The biaxial strain in the (0001) plane at which W4MoN5 (P-6m2) reaches the wanted in-plane stress

The question was at which biaxial strain in the (0001) plane the in-plane stress of W4MoN5 (P-6m2) reaches 9.5 GPa, to within 1.0 GPa. I've tried to answer it with PBEsol calculations in VASP 6.6.1. I should mention that I'm limited to -1.6, -0.8, +0.8 and +1.6 %, and runs at any other setting aren't possible.

Starting at +0.8 %, I obtained 4.7 GPa.

Because more stretching needs more tensile stress, a value that is too low tells you which side of the range to search. I therefore went to +1.6 % and got 9.8 GPa.

That falls within the tolerance, so no further runs were needed.